This section searches for the biaxial strain in the (001) plane at which Ti2NbN3 (I4/mmm) has a density of 6.51 g/cm³, within 0.01 g/cm³. The runs use LDA in VASP. The data set covers 0, +0.75, +1.5 and +2.25 % and no intermediate settings.

First, at 0 %: 6.67 g/cm³. The value so far is too high. Since stretching a crystal usually lowers its density, the next run uses +0.75 %, which gives 6.59 g/cm³. By a linear estimate from the last two runs, the target lies at about +1.50 %. Running at +1.5 %, the nearest available setting, gives 6.51 g/cm³. With the target of 6.51 g/cm³ met within the tolerance, the search ends.